Selection among sheets that contain indium by in-plane Young's modulus

Which of 9 sheets that contain indium has an in-plane Young's modulus of 12.7 N/m, within 2.0 N/m? Candidates were calculated one after another with r2SCAN in GPAW 26.7.0. Earlier calculations provide the mean nearest-neighbour distance for every candidate, as given below.

```
candidate      mean nearest-neighbour distance (Å)
InBiPI                                      2.8894
InI                                         3.1820
In2TeSe                                     2.7121
In2SeS                                      2.5882
AlGa2In3Se3S3                               2.4848
GaInS2                                      2.4382
InS                                         2.5259
InBr                                        2.9547
GaInTe2                                     2.6857
```

The choice of the next candidate was based on earlier results for sheets that contain indium, in which a larger mean nearest-neighbour distance mostly accompanies a lower in-plane Young's modulus. Starting with InBiPI, we obtain an in-plane Young's modulus of 48.4 N/m. Being too high, the value calls for a larger mean nearest-neighbour distance. For InI, with 3.1820 Å, the result is 11.9 N/m. The search among crystals stopped here, with the sought crystal identified after two runs.